A search over crystals of two elements for a given minimum direct gap

The task is to find, among 12 crystals of two elements, a crystal with a minimum direct gap of 2.360 eV, within 0.200 eV. Candidates are calculated one after another with WC in Quantum ESPRESSO. All structures were first relaxed with r2SCAN, and the calculations were then performed on them.

The table below lists the candidates together with their mean atomic mass, which is already known.

```
candidate    structure  mean atomic mass (u)
Ta2O5             C2/c                 63.13
CdS          NiAs type                 72.23
TiO2              Pbca                 26.62
AlN           wurtzite                 20.49
SiO2            C222_1                 20.03
P3N5              Imm2                 20.37
AlAs       zinc blende                 50.95
BiBr3           P6_3/m                112.17
GeO2              Pbcn                 34.88
Zr3N4            I-43d                 47.10
SiC        zinc blende                 20.05
In2O3             R-3c                 55.53
```

Since earlier results for crystals of two elements show that a higher mean atomic mass mostly comes with a smaller minimum direct gap, the candidates are chosen with this in mind. We begin with CdS, which gives 0.426 eV. Too low. We move to a lower mean atomic mass and take GeO2, whose mean atomic mass is 34.88 u. The result is 2.009 eV. A straight line through the last two results puts the target at a mean atomic mass of about 26.60 u. Of the remaining candidates, TiO2 comes nearest (26.62 u), and it gives 2.294 eV. This agrees with the target of 2.360 eV within the tolerance, which identifies the crystal sought after three runs.